Which of 10 crystals of space group R3 that contain oxygen has a maximum atomic spin moment of 0.871 μB, within 0.100 μB? The maximum atomic spin moment is calculated for one candidate at a time with PBE in SIESTA.

Earlier calculations give the following densities of states near the Fermi level for the candidates.

| candidate | DOS within 0.2 eV of the Fermi level (states/eV per atom) |
|---|---|
| V3AlO6 | 0.7 |
| VCrO3 | 0.7 |
| V2CdGeO6 | 0.6 |
| Ti2CrNiO6 | 0.6 |
| LaRu2BiO6 | 0.6 |
| ScRu2BiO6 | 0.5 |
| TiFe2BiO6 | 0.8 |
| TiIn3O6 | 0.3 |
| ScTi2BiO6 | 0.4 |
| FeRuBi2O6 | 0.7 |

Earlier results for crystals of space group R3 that contain oxygen show that those with a higher density of states near the Fermi level mostly have a larger maximum atomic spin moment, which guides the choice of candidates.

The first calculation, of FeRuBi2O6, yields 3.716 μB. Too high, so the search turns to a lower density of states near the Fermi level, choosing ScTi2BiO6 (0.4 states/eV per atom), which gives 0.884 μB. The search ends here, as this crystal fulfils the requirement.